Among 14 crystals of four elements, which one has a formation energy of -0.438 eV/atom, to within 0.050 eV/atom? Candidates are calculated one after the other with PBE+D3(BJ) in the unnamed code. The following table gives the volume per atom of each candidate, taken from previous calculations.

```
candidate     structure  volume per atom (Å³)
Bi2Sb2Te5S           Pm                  31.5
ZrPtSe2S2         P-3m1                  21.0
NbW3Te4S4            Pm                  21.6
ZrSnSe2S2          P2/m                  23.8
Sc2TeSeS            R3m                  24.5
Sc2Bi2Te3Se3         Cm                  28.5
YTaTe2Se2         P-6m2                  26.2
Ga8Te2SeS5         P3m1                  23.9
TiNbSnSe6            Cm                  22.5
Ca2CuBr2O2       I4/mmm                  18.1
Ga2Tl2TeSe3        P3m1                  28.6
ZrSnSe2S2          P3m1                  23.8
TaSnSeS3           P3m1                  20.7
Sb2AsI2Cl        Pmc2_1                  30.9
```

Earlier results for crystals of four elements show that those with a larger volume per atom mostly have a higher formation energy. This relation is used to guide the choice of candidates.

For TaSnSeS3, the first crystal considered, the calculation gives -0.620 eV/atom. The value lies below the target. The search therefore moves to TiNbSnSe6, whose volume per atom of 22.5 Å³ is larger, and obtains -0.735 eV/atom. The outcome for TiNbSnSe6 runs against the rule of thumb, as it moves away from the target. The volume per atom is therefore not a complete guide, and further candidates are considered. As the result is too low, a candidate with a larger volume per atom is taken next. For Sc2TeSeS (24.5 Å³), the calculation gives -1.599 eV/atom. For Sc2TeSeS, the value departs from the target rather than approaching it. This indicates that other factors besides the volume per atom play a role. The search goes on. Being below the target, this result points to a crystal with a larger volume per atom. Bi2Sb2Te5S, whose volume per atom is 31.5 Å³, gives -0.199 eV/atom. A linear estimate from the two most recent results puts the target near a volume per atom of 30.3 Å³. The nearest remaining candidate is Sb2AsI2Cl (30.9 Å³), which yields -0.416 eV/atom. The calculation for Sb2AsI2Cl yields -0.416 eV/atom, which is within the tolerance. This concludes the search after five runs.